Which share of S replaced by Se brings the density of Cu3AsS4 (P-43m) to 5.476 g/cm³, within 0.060 g/cm³? Calculations with r2SCAN+D4, carried out in the unnamed plane-wave code, settle this. Runs are possible at 0, 25, 50, 75 and 100 % and at no other setting.

We begin at 100 %. The result is 5.707 g/cm³.

With the first run at the edge of the range and its value too high, one side of the range is closed. The next run is at 75 %. Its value is 5.464 g/cm³. This meets the target of 5.476 g/cm³ within the tolerance. The search stops after two runs.